Biaxial strain in the (100) plane required for a given volume per atom in NiAg2Hg (C2/m)

The aim is the biaxial strain in the (100) plane giving NiAg2Hg (C2/m) a volume per atom of 16.99 Å³, within 0.01 Å³, found by MACE-MPA-0 calculations in MACE. The computed data cover only the settings -1.6, -0.8, 0, +0.8 and +1.6 %.

The search starts at 0 %, with 17.11 Å³. The result is too high, and because stretching a crystal usually gives it more volume, the correction points toward -1.6 %. The run there gives 16.99 Å³. This is within the tolerance of the target, and the search ends.